**Lattice parameter a of Li2HfPbSe4 (Pmm2) as a function of pressure**

Goal: find the pressure at which Li2HfPbSe4 (Pmm2) has a lattice parameter a of 3.8268 Å, within 0.0030 Å. We use PBEsol calculations in Quantum ESPRESSO. Values are available at 0, 1, 2 and 3 GPa. Other settings have no entries.

The search begins at 2 GPa, with a result of 3.8484 Å. The current value is too high. The next setting is 3 GPa, because pressure usually shortens the lattice parameters. The result is 3.8288 Å. This matches the target of 3.8268 Å within the tolerance. The search stops after two runs.